Control of the biaxial strain in the (0001) plane to set the volume per atom of Ge2Bi2Te5 (R3m)

We determine the biaxial strain in the (0001) plane at which the volume per atom of Ge2Bi2Te5 (R3m) reaches 31.500 Å³ within 0.050 Å³, using rev-vdW-DF2 calculations in VASP. Calculations are available only at the following settings: -1, 0, +1 and +2 %.

An initial run at +1 % gives 32.193 Å³. It is known that stretching a crystal usually gives it more volume. As the value so far is too high, the search moves to 0 %, which gives 31.836 Å³.

Taking the last two results as linear gives about -0.9 % for the target. The nearest available setting is -1 %, with 31.474 Å³. This lies within the tolerance, and the search ends.